Mg2SeS (I-42d): electronic permittivity against share of Mg replaced by Zn

We look for the share of Mg replaced by Zn that brings the electronic permittivity of Mg2SeS (I-42d) to 3.94. A deviation of 0.10 is allowed. The method is r2SCAN, in the unnamed plane-wave code. Runs are possible only at 0, 25, 50, 75 and 100 %.

First run: 100 %. Result: 5.91. Run one used an end setting and came out too high. That leaves settings on one side only. Next is 75 %, which gives 5.37. A straight line through the last two runs reaches the target at about 9 %. The nearest available setting is 0 %. It gives 4.01. This is within the tolerance of the target value. We stop here after three runs.